This search examines 10 crystals of space group P6_3/mmc for a density of 6.976 g/cm³, with a tolerance of 0.200 g/cm³. Each candidate is calculated individually with optB86b-vdW, using VASP.

As a basis for the selection, the table lists the previously known mean atomic mass of each candidate.

| candidate | mean atomic mass (u) |
|---|---|
| WTe2 | 146.35 |
| Na3As | 35.97 |
| InAg2 | 110.19 |
| MnNiGe | 62.09 |
| Na2CdSn | 69.27 |
| InC | 63.42 |
| SrZnSi | 60.36 |
| TaC | 96.48 |
| MoN2 | 41.32 |
| MoSe2 | 84.63 |

Among crystals of space group P6_3/mmc, a higher mean atomic mass has in earlier results mostly gone with a higher density, and the selection is guided accordingly. The first candidate is Na3As, with a calculated density of 2.408 g/cm³. The value is below the target. A higher mean atomic mass is therefore sought, and MoSe2 (84.63 u) is calculated next, giving 6.853 g/cm³. For MoSe2 the result is 6.853 g/cm³, sufficiently close to 6.976 g/cm³, and the search concludes after two runs.